# Minimum direct gap of AlInS3 (R3c) and the biaxial strain in the (0001) plane required for a given value

At what biaxial strain in the (0001) plane does the minimum direct gap of AlInS3 (R3c) reach 2.842 eV, within 0.010 eV? Calculations with HSE06@PBE in GPAW 26.7.0 are used to answer this. The calculations start from structures relaxed beforehand with PBEsol. Results can be obtained at -1, 0, +1 and +2 % and at no other setting.

At 0 %, the starting point, the result is 2.764 eV.

The value falls short of the target. As one run does not reveal the direction, -1 % is tried next, giving 2.843 eV.

This falls within the tolerance of the target, so the search ends.

An interpolation between the runs places the exact value of 2.842 eV at about -0.99 %.